# Finding a crystal with a chosen effective electron mass among crystals of three elements

Our task is to find, among 12 crystals of three elements, a crystal whose effective electron mass is 0.199 mₑ, within 0.030 mₑ. We use HSE06 in the unnamed code and calculate one candidate after another.

Before we start, it helps to look at the minimum direct gap of each candidate. These values come from earlier calculations:

| candidate | minimum direct gap (eV) |
|---|---|
| ZrCdN2 (P3m1) | 2.41 |
| Sr3CaO4 (Pm-3m) | 4.86 |
| MgBi2O6 (C2/m) | 1.58 |
| KInSe2 (R-3m) | 2.18 |
| BaTiO3 (Amm2) | 4.38 |
| MgAs2O6 (C2/m) | 4.85 |
| MgZrN2 (P3m1) | 4.18 |
| MgHgTe2 (P3m1) | 1.00 |
| ScInO3 (Pmn2_1) | 4.10 |
| CaHfN2 (I4_1/amd) | 1.08 |
| ScCuTe2 (I-42d) | 2.06 |
| GaAgO2 (R-3m) | 3.45 |

We can use a trend seen in earlier results for crystals of three elements. Those with a larger minimum direct gap mostly have a larger effective electron mass, which tells us where to look.

For Sr3CaO4, the first one we try, the effective electron mass is 0.521 mₑ.

Too high. So we look for a smaller minimum direct gap and choose GaAgO2, at 3.45 eV. Its result is 0.356 mₑ.

Following a straight line through the two latest results, we want a minimum direct gap near 2.11 eV. ScCuTe2, with 2.06 eV, is the closest one left. It gives 1.124 mₑ.

Here the rule of thumb fails, since ScCuTe2 gives a value further from the target. The minimum direct gap is not all that matters, so we keep searching. To bring the value down, we go to a crystal with a smaller minimum direct gap: MgHgTe2, at 1.00 eV. This gives 0.083 mₑ.

With a straight line through the last two results, the target should be at a minimum direct gap of about 1.12 eV. Nearest to that among the rest is CaHfN2, at 1.08 eV, which gives 0.208 mₑ.

So this is the crystal we were looking for, and the search stops here after five runs.